# Screening crystals of space group Pmm2 for a target minimum optical phonon frequency

The task is to find, among 13 crystals of space group Pmm2, a crystal whose minimum optical phonon frequency is 71 cm⁻¹ within 4 cm⁻¹. Each candidate is calculated in turn with MACE-MPA-0, using MACE.

We begin with the bulk modulus of each candidate, known from previous calculations and set out below.

| candidate | bulk modulus (GPa) |
|---|---|
| HfTi2NbN4 | 257 |
| SiGe2Pb | 49 |
| Cu3Ir | 176 |
| NiIrSi2 | 179 |
| Co2PdRuSi8 | 161 |
| Zr3Hf4Sn | 98 |
| TaMoN2 | 418 |
| MnCoPt6 | 211 |
| Hg4Te2SeS | 38 |
| YSc6InN8 | 179 |
| TaPt2Mo | 254 |
| TiNbN2 | 331 |
| TaNb3P4 | 206 |

We are guided by earlier results for crystals of space group Pmm2: within this group, a higher bulk modulus mostly goes with a higher minimum optical phonon frequency.

1. Take TaNb3P4 first. Its calculated minimum optical phonon frequency is 82 cm⁻¹.
2. Since the value is too high, we choose NiIrSi2, with a lower bulk modulus of 179 GPa, and obtain 108 cm⁻¹.
3. Contrary to the rule of thumb, NiIrSi2 takes us further from the target. Clearly the bulk modulus does not settle the matter alone, and we continue. To bring the value down, we move to Zr3Hf4Sn, whose bulk modulus of 98 GPa is lower. Its result is 44 cm⁻¹.
4. From a linear estimate, a bulk modulus of about 132 GPa should hit the target. Of the remaining crystals, Co2PdRuSi8 is closest at 161 GPa, and its result is 70 cm⁻¹.

That matches the target of 71 cm⁻¹, so this crystal is the one sought.